Screening crystals of space group P3m1 for a specified effective electron mass

One candidate at a time, the effective electron mass of 9 crystals of space group P3m1 is calculated with rSCAN in VASP 6.6.1 until one comes to 0.904 mₑ, within 0.010 mₑ. Earlier calculations give the band gap of each candidate:

| candidate | band gap (eV) |
|---|---|
| CaZnSeS | 2.273 |
| Ga3As2P | 1.248 |
| CdPbS2 | 1.443 |
| LaBiTe2F2 | 1.245 |
| In3As2P | 0.300 |
| AlIn2N3 | 0.736 |
| La5AlO9 | 2.920 |
| HgSiPN | 0.341 |
| Al3As2P | 1.710 |

In earlier results for crystals of space group P3m1, the effective electron mass is mostly larger when the band gap is larger. This is used to choose the next candidate. Starting with In3As2P gives an effective electron mass of 0.024 mₑ. The result falls short of the target. Next is a crystal with a larger band gap, La5AlO9 (2.920 eV), which gives 0.905 mₑ. This is the crystal that was looked for, after two runs.